Runs with MACE-MPA-0 in MACE were made to find the strain along [010] under uniaxial stress at which MgCd2HgSe4 (Pmm2) had a uniaxial stress of 0.564 GPa, within 0.100 GPa. Runs were possible only at the following settings: -3, -1.5, +1.5 and +3 %.

Starting at +3 %, the calculated value was 1.129 GPa.

The current value was too high, and more stretching needs more tensile stress. Accordingly, −1.5 % was chosen as the next setting. Its run gave −0.611 GPa.

A straight line through the last two runs reached the target at about +1.5 %. The nearest setting available was +1.5 %, which gave 0.578 GPa.

The result lay close enough to the target of 0.564 GPa, so the search stopped here.